Out of 14 point defects in crystals that contain calcium, the goal is one with a maximum gap near the Fermi level of 1.642 eV, within 0.100 eV. Candidates are calculated one after another with PBEsol in VASP. The distance to the site's neighbours of every candidate is available from previous calculations, listed below.

```
candidate  crystal structure                                                              defect  mean distance to neighbours (Å)
BaCa2S3                P-3m1                                          Br-doped, cell of 24 atoms                             3.01
CaPbF4                  R-3m  In-doped, −1% biaxial strain in the (0001) plane, cell of 24 atoms                             2.43
CaHF            half-Heusler                                          La-doped, cell of 24 atoms                             2.41
CaS                rock salt                                                             6.25% P                             2.85
SrCaAsI                 Pmm2                       25% Ag, +1% biaxial strain in the (001) plane                             2.45
CaIn2O4               spinel                                          La-doped, cell of 28 atoms                             2.27
CaMg2Bi2               P-3m1                                          Sb-doped, cell of 30 atoms                             3.04
Ca6PtO8                Fm-3m                                           S-doped, cell of 60 atoms                             2.52
CaH12I2O6               P321                                           S-doped, cell of 42 atoms                             2.35
CaH2CClO3               C2/m                                          Mg-doped, cell of 32 atoms                             2.32
Ca3SiO5                  R3m                                           S-doped, cell of 27 atoms                             2.10
CaCO3                   R-3c                                                              25% Cu                             2.14
CaMgC2O6                 R-3                                          Ga-doped, cell of 40 atoms                             1.76
Ca3CdO4                 Cmmm                                           P-doped, cell of 32 atoms                             2.59
```

A rule of thumb from earlier work on point defects in crystals that contain calcium: where the distance to the site's neighbours is larger, the maximum gap near the Fermi level is mostly smaller. This guides the choice here.

The first candidate is Sb-doped CaMg2Bi2, and its maximum gap near the Fermi level comes out at 0.596 eV. To bring the value up, the next candidate needs a smaller distance to the site's neighbours. That is CaS with 6.25% P, with 2.85 Å, which gives 1.704 eV. So this crystal is the one, found after two runs.